Finding the pressure that gives MgZrTiO5 (Cmc2_1) a chosen density

For MgZrTiO5 (Cmc2_1), the task is to find the pressure at which the density equals 4.291 g/cm³ to within 0.010 g/cm³. The runs below are PBEsol calculations done in Quantum ESPRESSO. Calculations are available at 0, 2, 4 and 8 GPa and at no other settings.

We start at 0 GPa. This gives 4.094 g/cm³.

To correct a value that is too low, we use the fact that pressure raises the density. This leads to 4 GPa, and the run gives 4.195 g/cm³.

Following a straight line through the last two points, the target should lie near 7.8 GPa. So the next run is at 8 GPa, the closest setting, and gives 4.290 g/cm³.

This meets the tolerance, and the search finishes.